Reaching a target change in volume per atom in AlF3 (R-3c) by adjusting the pressure

The question here is at which pressure the change in volume per atom of AlF3 (R-3c) reaches −12.289 %, within 0.500 %. We answer it with PBE calculations in VASP. The available settings are limited to 2, 4, 6 and 8 GPa.

The first calculation is done at 2 GPa. It comes out at −5.352 %. The value from the first run, made at one end of the range of settings, is too high. The remaining candidates all lie on one side of it. Taking 4 GPa next, we get −9.428 %. From a straight line through the previous two runs, the estimate is about 5.4 GPa. The next run is at 6 GPa, as near to it as we can get, giving −12.614 %. This lies within the tolerance around the target of −12.289 %, and the search stops after three runs.